### A crystal with the wanted density among crystals that contain tantalum

Which of these 15 crystals that contain tantalum has a density of 13.43 g/cm³, within 0.30 g/cm³? I calculated the density one candidate at a time with PBE in VASP.

Known mean atomic mass for all candidates:

| candidate | structure | mean atomic mass (u) |
|---|---|---|
| TaH | I-4m2 | 91.0 |
| Hf3Ta2F | R-3m | 152.7 |
| TaAs3 | I4_1/amd | 101.4 |
| TaF | zinc blende | 100.0 |
| Ta2NbO2 | I4/mmm | 97.4 |
| CaTa2 | cubic Laves | 134.0 |
| Ta3PbO | Pm-3m | 153.2 |
| TaSn | C2 | 149.8 |
| YTaP2 | P-3m1 | 83.0 |
| Ta2Tl | antifluorite | 188.8 |
| TaAl4 | I4/mmm | 57.8 |
| LiTaO3 | R3c | 47.2 |
| Ta4N | Im-3m | 147.6 |
| CsTaSb2 | P6_3/mmc | 139.3 |
| Ta4Ge | I4/m | 159.3 |

Among crystals that contain tantalum, a higher mean atomic mass has mostly gone with a higher density in earlier results, so the search uses that as a guide.

Starting with TaF, the calculated density is 11.07 g/cm³. Too low. Going to a higher mean atomic mass, I picked CaTa2 (134.0 u), which gives 9.68 g/cm³. With CaTa2, the result moved off target despite its mean atomic mass. The search goes on. Since the value lies below the target, the search picks Ta4Ge, whose mean atomic mass of 159.3 u is higher. It gives 14.81 g/cm³. The last two results, joined by a straight line, point to a mean atomic mass of about 152.5 u. Among the candidates left, Hf3Ta2F is nearest, with 152.7 u, and gives 13.48 g/cm³. That is the one. Finished after four runs.